# Dependence of the volume per atom of Al8Sb3As4N (P3m1) on the pressure

Calculations with PET-OMat-S, performed in UPET, are used to find the pressure at which Al8Sb3As4N (P3m1) has a volume per atom of 23.92 Å³, allowing a deviation of 0.03 Å³. Calculations are available only at the settings 0, 0.5, 1 and 1.5 GPa.

The first run, at 0 GPa, gives 24.13 Å³.
At this stage the value was too high. It is known that pressure lowers the volume per atom. The search therefore turned to 0.5 GPa, and the result was 23.94 Å³.
That result is within the tolerance, and the search is complete after two runs.